We have 9 crystals of two elements, and we want to find one with a volume per atom of 9.38 Å³, within 0.30 Å³. The volume per atom is calculated with revPBE+D3(BJ) in VASP, one candidate at a time. The table below lists the mean atomic mass of each candidate, which is already known:

| candidate | structure | mean atomic mass (u) |
|---|---|---|
| LiCl | rock salt | 21.2 |
| Ni2Si | Pnma | 48.5 |
| ZrB2 | P6/mmm | 37.6 |
| CdS | zinc blende | 72.2 |
| TiH | wurtzite | 24.4 |
| BN | P6_3/mmc | 12.4 |
| Cu3Au | Cu3Au type | 96.9 |
| BN | wurtzite | 12.4 |
| TiN | rock salt | 30.9 |

Let us use what is already known about crystals of two elements. For these crystals, earlier results show that a higher mean atomic mass mostly comes with a larger volume per atom, and this helps us decide which candidate to try. To begin, we calculate Cu3Au and obtain a volume per atom of 12.57 Å³. To bring the value down, a crystal with a lower mean atomic mass is needed. CdS, with a mean atomic mass of 72.2 u, gives 24.96 Å³. Against our expectation, CdS lands further from the target. This reminds us that the mean atomic mass is not the whole story. We carry on with the search. Since the value exceeds the target, the next candidate should have a lower mean atomic mass. The calculation for BN (P6_3/mmc), whose mean atomic mass is 12.4 u, gives 8.50 Å³. Too low, so next comes TiH with a higher mean atomic mass of 24.4 u, giving 9.43 Å³. That is within the tolerance, which means we have found the crystal we wanted.